## Matching a wanted elastic constant C13 within crystals of three elements

The question here is which of 10 crystals of three elements has an elastic constant C13 of 46.8 GPa, within 5.0 GPa. We calculate the elastic constant C13 for one candidate at a time, using PET-OMat-S in UPET 0.3.1.

The candidates and their volume per atom, as known from earlier calculations, are these:

| candidate | volume per atom (Å³) |
|---|---|
| Mn3Co3Sn2 (P-4m2) | 14.03 |
| Ta2Nb3P5 (P-6m2) | 16.10 |
| MnCrSe2 (P-3m1) | 18.87 |
| Fe3Co2Pt (P-3m1) | 12.48 |
| CuInS2 (P-4m2) | 21.73 |
| TaNbW2 (P4/mmm) | 17.10 |
| ZrMoTe8 (P422) | 30.52 |
| Mn3Fe2Pt3 (P-4m2) | 13.66 |
| GePb2C (P-4m2) | 26.05 |
| AlFeNi2 (P4/mmm) | 11.69 |

In crystals of three elements, as earlier results show, the elastic constant C13 mostly decreases as the volume per atom becomes larger. This served as our guide in the search.

Our first candidate, AlFeNi2, gives an elastic constant C13 of 147.0 GPa.

To bring the value down, we take CuInS2, which has a larger volume per atom (21.73 Å³). This gives 54.3 GPa.

The result is above the target. We therefore pick GePb2C, whose volume per atom is larger at 26.05 Å³, and obtain 45.4 GPa.

Since this crystal meets the target, we stop here.